Which of the 13 crystals of space group I-4m2 has a band gap of 1.63 eV, within 0.09 eV? We calculate the band gap of one candidate after another with LDA in VASP. The geometries were taken from an earlier relaxation with PBE, a method different from the one used here. For each candidate, the mean atomic mass is known in advance, as the following table shows.

```
candidate    mean atomic mass (u)
NaAgPdH4                     34.5
Sc2GeTe4                     96.1
RbFeNiAs2                    70.0
BaCoNiAs2                    81.0
KNaPdH4                      24.6
HfSi2GeO8                    36.3
AlIn2As3                     80.2
TaSi2BiO8                    47.8
W4BO                        127.0
Y2ScInN4                     49.2
FeCoB2                       34.1
CsAlH4                       27.3
La2Ti3ZnO10                  40.4
```

Since earlier results for crystals of space group I-4m2 show that a higher mean atomic mass mostly comes with a smaller band gap, we choose the next candidate with this in mind. The first candidate is RbFeNiAs2, whose band gap comes out at 0.00 eV. Since the result is below the target, we turn to a crystal with a lower mean atomic mass, namely CsAlH4 (27.3 u). It gives 4.03 eV. On a straight line through the last two points, the target corresponds to a mean atomic mass of about 52.7 u. We therefore take Y2ScInN4, whose mean atomic mass of 49.2 u is the closest left, and obtain 0.73 eV. A straight line through the last two results puts the target at a mean atomic mass of about 43.2 u. Of the candidates left, La2Ti3ZnO10 comes nearest with 40.4 u, and it gives 1.99 eV. A linear estimate based on the last two results gives a mean atomic mass of about 42.9 u, and TaSi2BiO8, with 47.8 u, is closest among the remaining candidates. Its result is 1.63 eV. We have therefore found the crystal in question and can stop here.